Using r2SCAN in the unnamed plane-wave code, we look for the share of P replaced by As that brings the electronic permittivity of MgGeP2 (I-42d) to 8.411, within 0.060. Any answer must be taken from the settings that can actually be run, which are 0, 25, 50 and 75 %.

A first calculation at 75 % yields 9.576.

With the first run at the end of the available range and its result too high, the search can only move one way. Next is 25 %, which gives 8.763.

Drawing a straight line through the last two results puts the target at roughly 3 %. We therefore run at 0 %, the closest setting available, and get 8.383.

This meets the target of 8.411 within the tolerance, so no further runs are needed.